Among 9 crystals that contain aluminium, a crystal is sought whose minimum direct gap is 0.72 eV ± 0.09 eV. Candidates are calculated one by one with PW91 in SIESTA.

Values of volume per atom for the candidates, from earlier calculations:

```
candidate   structure  volume per atom (Å³)
ZrAl2PbO6      P4/mmm                  10.5
Al4Ga2As5P         Cm                  23.4
AlBN2              Cm                   8.9
YScAl2N4           Pm                  13.5
GaAlAs2          P3m1                  23.9
ScZnAlO4          R3m                  11.1
AlInP2          P-4m2                  23.7
ScAlBi2O6          R3                  12.7
ScAl3O6            Cm                  10.6
```

The choice is guided by earlier results for crystals that contain aluminium, in which a larger volume per atom was mostly accompanied by a smaller minimum direct gap.

Run 1: Al4Ga2As5P, 1.10 eV. The result exceeds the target. The next candidate has a larger volume per atom: GaAlAs2 (23.9 Å³), giving 0.69 eV. With 0.69 eV, GaAlAs2 meets the target of 0.72 eV after two runs.